Target: a lattice parameter a of 3.727 Å for FeCoSi4 (R-3m), within 0.006 Å. Setting: pressure. Method: PBEsol in VASP. The available settings are limited to 0, 5, 10 and 15 GPa.

At 15 GPa, the first result is 3.685 Å. The value so far is too low. Since pressure usually shortens the lattice parameters, the next run uses 10 GPa, which gives 3.711 Å.

A linear estimate from the last two runs points to about 6.9 GPa. The closest setting we can use is 5 GPa, and it gives 3.739 Å. None of the available settings works. Results for 5 GPa and 10 GPa lie on either side of 3.727 Å, and there is no setting in between. Of the two, 5 GPa is closer at 3.739 Å, and a straight-line estimate reaches 3.727 Å at about 7.1 GPa.